The aim is to find the biaxial strain in the (001) plane at which BaTiO3 (Amm2) has a density of 6.17 g/cm³ (within 0.01 g/cm³), using PET-MAD-S 1.6 calculations carried out with UPET 0.3.1. At -2.4, -1.6, -0.8 and 0 %, and at no other setting, runs could be performed.

The first run, at 0 %, gives 5.95 g/cm³. So far the result is too low, and stretching a crystal usually lowers its density. The search therefore moves to -0.8 %, where the value is 6.03 g/cm³. Next, -2.4 % is chosen as the available setting nearest to -2.20 %, where a straight line through the last two results meets the target. It gives 6.17 g/cm³. This lies within the tolerance, so the search ends here.